The volume per atom of BaTi2PbO6 (P4/mmm) was to be brought to 12.0 Å³, within 0.1 Å³, by choice of the pressure. The runs used PET-OMAD-S in UPET. Runs were possible only at the following settings: 0, 5, 10 and 15 GPa.

At 0 GPa, the first run gave 12.3 Å³. With the value so far too high, the search moved to the side indicated by the physics, because pressure lowers the volume per atom. The run at 5 GPa gave 12.0 Å³. The result fell within the tolerance, and no further runs were needed.